### Finding the strain along [100] under uniaxial stress at which Mn2Ni5Pt (Cmmm) has the required mean nearest-neighbour distance

The aim is to find the strain along [100] under uniaxial stress at which the mean nearest-neighbour distance of Mn2Ni5Pt (Cmmm) comes to 2.5245 Å, within 0.0005 Å, using PET-OMat-S calculations in UPET 0.3.1. Calculations can be carried out only at the following settings: -1, 0, +1 and +2 %.

A first run at +1 % yields 2.5268 Å. Because stretching a crystal usually moves its atoms apart, a value that is too high indicates which side to search next. The choice is 0 %, giving 2.5245 Å. This is within the tolerance of the target, and the search ends.